# Finding a target effective hole mass among crystals that contain lithium

To find, among 11 crystals that contain lithium, the one with an effective hole mass of 1.14 mₑ, within 0.07 mₑ, I calculated the candidates one by one using PBE in VASP 6.6.1. The table below lists the minimum direct gap of each candidate, taken from earlier calculations.

```
candidate           minimum direct gap (eV)
Li3AsTe4 (I-42m)                        0.7
LiBr (rock salt)                        4.9
LiBiSe2 (P4mm)                          0.3
LiYTe2 (R3m)                            2.1
SrLi3GaTe4 (P-43m)                      0.7
K5LiS6 (Amm2)                           1.7
CsRbLi4Cl6 (C2/m)                       5.2
LiMgP (Pnma)                            1.1
LiInTl2Cl6 (P-3m1)                      3.6
Li2ZnSnSe4 (I-4)                        1.5
Li3AgBrCl3 (I4mm)                       3.2
```

For crystals that contain lithium, earlier results show the minimum direct gap and effective hole mass mostly rise together: where the minimum direct gap is larger, the effective hole mass is mostly larger as well. That guided the choice.

For CsRbLi4Cl6, the first one I calculated, the result was 1.28 mₑ. To bring the value down, the next candidate needed a smaller minimum direct gap, so I took LiBr (4.9 eV), which gave 1.10 mₑ. This is therefore the crystal the search was meant to find, reached after two runs.